For RbCl (CsCl type) we search for the biaxial strain in the (111) plane that gives a minimum direct gap of 4.813 eV within 0.006 eV. Each run is an AM05 calculation in Elk. Before these calculations, all structures had been relaxed with PBE. Runs are possible only at 0, +1, +2 and +3 %.

Our first setting is 0 %. It gives 4.854 eV.

With the first run at an end of the range and its value too high, there is just one side left to search. Next in line is +1 %, giving 4.816 eV.

That is within the tolerance, so the search ends here.